### Matching a set elastic constant C44 across crystals of space group R3m that contain silicon

Among 14 crystals of space group R3m that contain silicon, one with an elastic constant C44 of 53.41 GPa is sought. The tolerance is 1.00 GPa. Calculations run one by one with MACE 0.3.16 and MACE-MPA-0. Earlier calculations provide the mean nearest-neighbour distance for all candidates. The table gives them.

```
candidate     mean nearest-neighbour distance (Å)
TaSiC2                                      1.958
Co2Ni2PtSi10                                2.328
Ga4SiPb                                     2.728
Co2Ni2IrSi10                                2.329
Si5Ge4C                                     2.264
Si3GeC                                      2.120
Ti2Si3C5                                    1.945
CoNiRu2Si8                                  2.368
ZrMoSiN                                     2.289
Ta2Ni3Ru2Si8                                2.407
Si5Ge3Sn2                                   2.452
Si9Sn5                                      2.496
Mn3GaFe3Si                                  2.429
Li2CdSi2Sn                                  2.632
```

Earlier results for crystals of space group R3m that contain silicon show a trend. Those with a larger mean nearest-neighbour distance mostly have a lower elastic constant C44. This guides the choice of candidate. For ZrMoSiN, the first candidate, the elastic constant C44 is 45.85 GPa. The target is higher. Hence Si3GeC is tried, whose mean nearest-neighbour distance is smaller at 2.120 Å. Its value is 38.74 GPa. The result for Si3GeC moved away from the target. This runs against the rule of thumb. So the mean nearest-neighbour distance is not all that counts. The search goes on. A result that is too low calls for a smaller mean nearest-neighbour distance. The candidate Ti2Si3C5 has 1.945 Å. It yields 53.86 GPa. This is the crystal sought. The search stops after three runs.